### Crystals of space group I4/mmm that contain silicon screened by phonon-limited resistivity at 300 K

Question: which of the 14 crystals of space group I4/mmm that contain silicon has a phonon-limited resistivity at 300 K of 5.69 μΩ cm, within 0.80 μΩ cm? The phonon-limited resistivity at 300 K is calculated with r2SCAN in the unnamed code, one candidate at a time. Drude plasma energy of the candidates, from earlier calculations:

```
candidate  Drude plasma energy (eV)
ZrRu2Si2                       5.15
MoSi2                          2.30
TaSi2                          5.86
VSi2                           4.98
HfCo2Si2                       4.53
HfNi2Si2                       5.50
Pt2Si                          7.36
ZrCo2Si2                       4.44
ZrNi2Si2                       5.35
Cu3Si                          7.23
WSi2                           2.72
HfRu2Si2                       5.24
ZrCu2Si2                       2.95
HfCu2Si2                       3.21
```

Among crystals of space group I4/mmm that contain silicon, a higher Drude plasma energy has mostly gone with a lower phonon-limited resistivity at 300 K in earlier results. The choice of candidate follows this trend.

First, ZrRu2Si2. Result: 20.50 μΩ cm.

Above the target, so the choice moves to a higher Drude plasma energy. Pt2Si (7.36 eV) gives 4.22 μΩ cm.

Estimate (straight line, last two results): Drude plasma energy of 7.16 eV. Remaining candidate closest to it: Cu3Si, 7.23 eV. Result: 5.83 μΩ cm.

This crystal is the one sought, and the search ends.